This section determines the biaxial strain in the (0001) plane at which the volume per atom of Al5As4P (R3m) reaches 23.17 Å³, within 0.07 Å³, using PET-OMAD-S calculations in UPET. Calculations are available only at the settings 0, +1, +2 and +3 %.

Starting at +1 %, the calculation returns 22.71 Å³. Physical reasoning fixes the next step. The present value is too low, and stretching a crystal usually gives it more volume, so the search continues with +2 %, giving 23.04 Å³.

The last step moved in the right direction but not far enough, so the next run is made at +3 %. It gives 23.38 Å³. The search ends without a setting that satisfies the tolerance. The results for +2 % and +3 %, adjacent among the available settings, bracket the target of 23.17 Å³ without falling within the tolerance of it. The closest result is 23.04 Å³, obtained with +2 %. A straight line between the two results meets the target near +2.4 %.